To find which of 16 films that contain indium reaches a surface energy of 0.35 J/m² within 0.04 J/m², candidates are calculated in turn with MACE-MPA-0 in MACE.

Previous calculations supply the mean nearest-neighbour distance of all candidates, as shown in the table below.

```
candidate          crystal structure    film  mean nearest-neighbour distance (Å)
InSn(10-10)                NiAs type   8.0 Å                                 3.06
Ga2InB2Sb5(11-20)                R3m   8.2 Å                                 2.44
GaInSbAs(11-20)                 P3m1   6.5 Å                                 2.55
La4InTe3(100)                 I4/mmm  16.0 Å                                 3.20
Al4InAs2P3(100)                 Imm2   6.0 Å                                 2.39
InAu3Sb2(110)                 I4/mmm   5.6 Å                                 2.78
InAgAu3(11-20)                  P3m1   4.6 Å                                 2.80
Al3In2P5(100)                   Imm2   6.0 Å                                 2.38
Ga3InN4(010)                      Cm   5.0 Å                                 1.92
In2Ni3Bi2(110)                  C2/m   4.0 Å                                 2.53
Ga3In2As5(11-20)                 R3m   4.1 Å                                 2.48
Ga2InP3(010)                    Imm2   5.9 Å                                 2.38
Ga4InP5(11-20)                   R3m   7.8 Å                                 2.37
ScInO3(11-20)                    R3c   5.4 Å                                 2.05
CuInS2(110)                    I-42d   3.9 Å                                 2.31
ScAlInN3(010)                   Imm2   4.5 Å                                 2.11
```

Previous work on films that contain indium indicates that a larger mean nearest-neighbour distance usually accompanies a lower surface energy. This relation helps decide which candidate to try next. For Ga4InP5(11-20), the first candidate, the result is 0.63 J/m². The value is above the target. The next candidate therefore has a larger mean nearest-neighbour distance: GaInSbAs(11-20), at 2.55 Å, gives 0.40 J/m². Since the last result is too high, InAu3Sb2(110) is chosen next for its larger mean nearest-neighbour distance of 2.78 Å. The calculation gives 0.36 J/m². This is the crystal the search was looking for, so no further candidates need to be checked.